# Matching a given minimum direct gap among crystals of space group Pnma

The aim is to find which of 9 crystals of space group Pnma has a minimum direct gap of 2.20 eV, within 0.20 eV. The minimum direct gap is calculated for one candidate at a time with LDA in CP2K. The crystal structures were relaxed beforehand with PBEsol, a different method from the one used for these values.

The candidates and their known mean atomic mass are listed below.

| candidate | mean atomic mass (u) |
|---|---|
| GaHO2 | 25.7 |
| In2O3 | 55.5 |
| AlHO2 | 15.0 |
| CdTiO3 | 41.7 |
| ZnIn2O4 | 51.3 |
| CsI3 | 128.4 |
| Ca2SiO4 | 24.6 |
| CaZrS3 | 45.5 |
| PbSO3 | 57.5 |

In selecting candidates, use was made of the observation that crystals of space group Pnma with a higher mean atomic mass mostly have a smaller minimum direct gap, according to earlier results. The search begins with ZnIn2O4, which gives 0.73 eV. To raise the result, a candidate with a lower mean atomic mass is selected: GaHO2 (25.7 u), giving 3.56 eV. A linear estimate from the last two results places the target near a mean atomic mass of 38.0 u. The closest remaining candidate is CdTiO3 (41.7 u), which gives 2.12 eV. This crystal is therefore the one sought.